In this example we want to find the pressure at which the lattice parameter c of Ca2FeMoSi2 (P-4m2) comes to 7.455 Å, within 0.040 Å. We answer this with calculations using SevenNet-0 in SevenNet. Only 0, 1.5, 3 and 6 GPa are available as settings for the runs, and any answer must be chosen from among them.

Our first calculation, at 0 GPa, yields 8.018 Å. Since the result so far is too high and since pressure usually shortens the lattice parameters, the sensible next step is 3 GPa. Running it gives 7.282 Å. With the target enclosed by the results at 0 GPa and 3 GPa, we calculate at 1.5 GPa in between and obtain 7.470 Å. This is close enough to 7.455 Å to count as a match, so no further runs are needed. In total we made three runs. Between the runs, the value would pass through exactly 7.455 Å at about 1.62 GPa, according to interpolation.